The question addressed here is which of 12 crystals that contain zinc has a minimum direct gap of 1.155 eV, within 0.200 eV. The minimum direct gap is calculated with TASK in VASP, one candidate at a time. The calculations were performed on structures relaxed beforehand with r2SCAN.

For all candidates, the mean atomic mass is available beforehand. The values are as follows.

| candidate | structure | mean atomic mass (u) |
|---|---|---|
| Zn3Hg2SeS4 | I-4m2 | 80.5 |
| ZnAlSbS | R3m | 61.5 |
| Ta2ZnO6 | P4_2/mnm | 58.1 |
| ZnAlGaO4 | R3m | 32.3 |
| ZrZnF6 | R-3 | 33.8 |
| TaZn2N3 | C2/m | 59.0 |
| TiZnF6 | R-3 | 28.4 |
| ZnO | R3m | 40.7 |
| ZnSnO3 | R-3 | 46.4 |
| Zn3Cd2SeS4 | I-4m2 | 62.8 |
| Mg3Zn3Se2S4 | P3m1 | 46.3 |
| ZnCdTeSe | Pmm2 | 96.1 |

Among crystals that contain zinc, a higher mean atomic mass has mostly gone with a smaller minimum direct gap in earlier results, and the search makes use of this.

For ZnSnO3, the first candidate, the calculated minimum direct gap is 3.185 eV.

The result lies above the target. Moving to a higher mean atomic mass, the next candidate is Zn3Cd2SeS4, at 62.8 u, and it gives 2.785 eV.

With the value too high, Zn3Hg2SeS4 is chosen next for its higher mean atomic mass of 80.5 u. Its result is 1.287 eV.

This crystal is therefore the one sought, and the search ends.